For GaTlSe2 (I4/mcm), the aim is to find the thickness of a film with (100) faces at which the electron affinity comes to 5.063 eV within 0.010 eV. Calculations with MS1, carried out in VASP, settle the matter. Before these calculations were made, the structures had been relaxed with a different method, r2SCAN. Only the settings 4, 8, 11.9 and 15.9 Å are open to calculation, which means that the value in question has to be located within this fixed set.

The first run, at 8 Å, gives 4.962 eV. The value so far lies below the target, but one run alone does not reveal the direction in which to move, so a second is made at 4 Å, giving 4.730 eV. Since the last change took the result further from the target, the next setting, 11.9 Å, lies on the opposite side. It yields 5.020 eV. This is closer, though not yet close enough, so we continue in the same direction to 15.9 Å, where the result is 5.057 eV. The value is within the tolerance, so the search stops at this point.